# Finding the uniaxial strain along z that gives ZrN (rock salt) a chosen volume per atom

The aim of this experiment is to find the uniaxial strain along z at which ZrN (rock salt) has a volume per atom of 12.8 Å³, with a tolerance of 0.1 Å³. The runs use PBE in the unnamed code. Calculations are available only at the following settings: -2.21, -0.78, 0 and +5.96 %.

Run 1 is made at 0 %. It gives 12.1 Å³.

The value so far is too low. Since stretching a crystal usually gives it more volume, the next run moves to +5.96 %, which gives 12.8 Å³.

With this the target of 12.8 Å³ is met within the tolerance, and the search is complete.